Matching a desired transverse speed of sound among crystals of space group Cm

This search aims to find which of 10 crystals of space group Cm reaches a transverse speed of sound of 4.99 km/s, to within 0.10 km/s. The calculations use PBEsol in the unnamed code, one crystal after another. The mean atomic mass of all candidates is already available and is shown below.

| candidate | mean atomic mass (u) |
|---|---|
| Mg2Cd2Te3S | 86 |
| CdCu2SiSeO3 | 49 |
| Nb2As3P | 74 |
| Cd3HgTeSe2S | 107 |
| LuY3O6 | 54 |
| Zr4Si7Ge | 53 |
| NbW2CN2 | 83 |
| In4AsP3 | 78 |
| Zr4SiGe7 | 75 |
| Si8SnC3 | 32 |

In earlier calculations on crystals of space group Cm, a higher mean atomic mass has mostly been accompanied by a lower transverse speed of sound, which gives the search a sensible direction.

For LuY3O6, the first crystal tried, the result is 2.67 km/s. Since the value is below the target, the search moves to a crystal with a lower mean atomic mass, namely CdCu2SiSeO3 (49 u), which gives 2.18 km/s. Against expectation, CdCu2SiSeO3 takes the value away from the target. The mean atomic mass alone cannot decide the matter, and the search goes on. Since the value is below the target, the search moves to a crystal with a lower mean atomic mass, namely Si8SnC3 (32 u), which gives 5.05 km/s. This result is close enough to the target of 4.99 km/s, which makes this crystal the one sought.